The question was at which thickness of a film with (100) faces the surface energy of Sn (I4_1/amd) would come to 0.372 J/m², with a tolerance of 0.002 J/m². Calculations with PET-OMat-S in UPET were used to answer it. Only the settings 5.9, 8.9, 11.9 and 14.8 Å were accessible to the calculations.

We started at 11.9 Å, which gave 0.367 J/m².

The value was below the target. Since a single run gave no direction, we tried 14.8 Å next, which gave 0.372 J/m². This was within the tolerance, and the search ended there.